Calculations with VASP 6.6.1 at the r2SCAN level were carried out candidate by candidate to find which of 15 crystals that contain tellurium has a minimum direct gap of 2.60 eV within 0.09 eV. From earlier calculations, the formation energy is available for all candidates. These values are listed below.

| candidate | formation energy (eV/atom) |
|---|---|
| Zn2CdHg3Te6 (P3m1) | −0.3500 |
| LiAlTe2 (R3m) | −0.7498 |
| Zn5HgTe6 (P3m1) | −0.4921 |
| ZnCd2Te2Se (Imm2) | −0.6076 |
| Zn6TeSe3S2 (Pm) | −0.8141 |
| Zn2Cd2Te2SeS (Pmm2) | −0.6537 |
| Mg4TeSe2S (Cm) | −1.3915 |
| Ag2GePbTe4 (Ama2) | −0.1669 |
| Mg3CdTe2Se2 (Pmmm) | −0.9838 |
| Cd6Te2Se3S (P3m1) | −0.6701 |
| CsBiTe2 (R-3m) | −0.7361 |
| ScAgTeS (I2_12_12_1) | −1.0316 |
| Pb5Te2SeS2 (I4mm) | −0.5573 |
| Cd3Te2Se (P3m1) | −0.6083 |
| Sr2TeSe (R-3m) | −2.1920 |

In earlier results for crystals that contain tellurium, crystals with a higher formation energy mostly had a smaller minimum direct gap, which guides the selection here.

The first candidate is CsBiTe2, with a calculated minimum direct gap of 1.56 eV. Being too low, this led us to a candidate with a lower formation energy, namely Mg4TeSe2S (−1.3915 eV/atom), for which the calculation gives 2.65 eV. Since this lies within the tolerance, this crystal is the one that was looked for, and two runs were needed in all.